In this part we want to find the biaxial strain in the (001) plane at which the band gap of TiSi2O6 (C222) reaches 4.03 eV, within 0.01 eV. To answer this we ran calculations with PBE in GPAW 26.7.0. Our choice was restricted to the settings we could actually run, which were 0, +1, +2 and +3 %.

We started at +1 % and got 4.10 eV. This is higher than we want, and we need a second point to see which way to go. At +3 % we get 4.03 eV. We stopped here, since this result is within the tolerance. In total the search took two runs.